At which strain along [010] under uniaxial stress does SiGe2SnO8 (Cmmm) reach a band gap of 3.846 eV, within 0.008 eV? HSE06@PBE calculations in GPAW 26.7.0 answer this. All structures had been relaxed with r2SCAN first. The search is restricted to the settings -1.6, -0.8, 0, +0.8 and +1.6 %.

The run at 0 % comes out at 3.770 eV.
Too low, and one run shows no direction, so a second run follows at +1.6 %: 3.692 eV.
A straight line through the last two runs reaches the target near -1.56 %. The nearest available setting, -1.6 %, gives 3.847 eV.
This lies within the tolerance. Done after three runs.